I want the share of Si replaced by Ge at which Si2As2O (Cmc2_1) has a band gap of 1.04 eV, to within 0.03 eV. To find it, I run PBE calculations in GPAW. I took the crystal structures from earlier relaxations with PBEsol. For the calculations, I am limited to 0, 25, 50, 75 and 100 %.

The first run, at 100 %, gives 0.53 eV. I began with the setting at the end of the range. The value there is too low, so the remaining candidates all lie on one side, and I continue with 50 %, which gives 0.69 eV.

The last step went the right way but not far enough, so I go on to 0 %. It gives 1.06 eV. With this I have met the target of 1.04 eV after three runs. For exactly 1.04 eV, interpolation between my runs gives about 2.7 %.